Which of 9 crystals that contain vanadium has a Debye temperature of 426.3 K, within 8.0 K? We calculate the Debye temperature for one candidate at a time, using PBEsol in the unnamed code. We start from what is known. The following table lists the mean atomic mass of each candidate.

| candidate | mean atomic mass (u) |
|---|---|
| Nb5VCoRh (Pmm2) | 85 |
| V3Al2WC2 (P3m1) | 52 |
| VWN2 (P-6m2) | 66 |
| Ta3VC2 (P3m1) | 103 |
| V7Co (I4/mmm) | 52 |
| V2Co (I4/mcm) | 54 |
| TaV6 (I4/mmm) | 70 |
| Nb5VNi2 (P-4m2) | 79 |
| VMo2SiC4 (P3m1) | 40 |

A trend from earlier results guides the choice. Among crystals that contain vanadium, those whose mean atomic mass is higher mostly have a Debye temperature that is lower. We begin with V3Al2WC2. Its Debye temperature comes out as 633.7 K. The value is above the target. We therefore choose Nb5VCoRh, which has a higher mean atomic mass of 85 u, and obtain 424.1 K. This is within the tolerance of the target, so this crystal is the one we were looking for.